For MoS2 (P6_3/mmc) we search for the strain along [0001] under uniaxial stress that gives a volume per atom of 17.91 Å³ within 0.02 Å³. Each run is an HSE06+D3 calculation in VASP 6.6.1. Calculations can be done at 0, +0.75, +1.5 and +2.25 %, and at no other setting.

At +0.75 % the result is 17.77 Å³. Our last value was too low, and since stretching a crystal usually gives it more volume, we know where to look next. The run at +1.5 % gives 17.90 Å³. This is within the tolerance, and the search is complete after two runs.